We sought to identify which of 12 films that contain vanadium has a density of states near the Fermi level of 0.34 states/eV per atom, to within 0.04 states/eV per atom, by calculating the density of states near the Fermi level of one candidate at a time with PBEsol in the unnamed code.

For reference, the previously calculated mean nearest-neighbour distance of each candidate is given in the table.

```
candidate         crystal structure                     film  mean nearest-neighbour distance (Å)
V3Cu2(001)                   I4/mmm                    6.9 Å                                2.535
Ta2V3CN4(110)                I4/mmm                    6.3 Å                                2.008
V8Pt(101)                    I4/mmm                    5.7 Å                                2.412
Ti2V7(111)                        –   8 Å, Ti at the surface                                2.482
ScVSn2(100)                  Pmn2_1                    6.4 Å                                2.657
V13Cr3Pt2(101)                    –  11 Å, Cr at the surface                                2.431
Ta2Nb3VC3(11-20)                  –    9 Å, V at the surface                                2.090
SrCaVO4(001)                      –  13 Å, Ca at the surface                                2.071
TaV2MoC4(010)                  C2/m                    7.5 Å                                2.046
VO2(110)                   P4_2/mnm                   12.8 Å                                1.829
TiVC2(110)                   P4/mmm                    6.3 Å                                2.048
V4Pd5(001)                   I4/mmm                    5.5 Å                                2.538
```

The selection relied on a trend seen in earlier results for films that contain vanadium, in which a larger mean nearest-neighbour distance usually accompanies a higher density of states near the Fermi level.

The search started with V13Cr3Pt2(101), yielding 1.11 states/eV per atom. With the result above the target, the search moved to TaV2MoC4(010), whose mean nearest-neighbour distance is smaller at 2.046 Å, and obtained 0.60 states/eV per atom. Fitting a straight line to the last two results suggests a mean nearest-neighbour distance of roughly 1.850 Å. VO2(110), at 1.829 Å, is the closest of the candidates left and gave 0.37 states/eV per atom. As the value lies within the tolerance, this is the crystal sought, found after three runs.